**The shear modulus across crystals of four elements: finding a match**

We search 11 crystals of four elements for a shear modulus of 17.6 GPa, allowing a deviation of 3.0 GPa. The calculations, one candidate at a time, use SevenNet-l3i5 in SevenNet 0.13.0.

The following table shows the volume per atom for each candidate, as obtained in earlier calculations.

| candidate | structure | volume per atom (Å³) |
|---|---|---|
| TiAl9Ni2Pt3 | R3 | 15.809 |
| HfNbSiC | R3m | 14.874 |
| BaCa2PbO | P4/mmm | 27.385 |
| HfNbSi2O8 | P2 | 11.075 |
| Ta2NbAs2P | Pm | 18.313 |
| SrTi2PbO6 | Fm-3m | 12.380 |
| Ti2VCN2 | I4mm | 9.517 |
| Sc2TaNbO8 | P2 | 12.039 |
| CuAgAu2Sn4 | P2/m | 22.692 |
| CaSc2ZrO6 | R3 | 12.880 |
| Th4As3PTe4 | I-42m | 27.291 |

Among crystals of four elements, earlier results show that the shear modulus is mostly lower when the volume per atom is larger, which gives us a sensible order in which to test the candidates.

As a first candidate we take HfNbSiC, which gives 81.3 GPa. Since we are above the target, the next candidate should have a larger volume per atom. We choose Th4As3PTe4, whose volume per atom is 27.291 Å³, and get 23.0 GPa. The result lies above the target. Following the rule of thumb, we pick a crystal whose volume per atom is larger, namely BaCa2PbO (27.385 Å³), and obtain 18.2 GPa. That makes this crystal the one sought, and no further candidates need to be checked.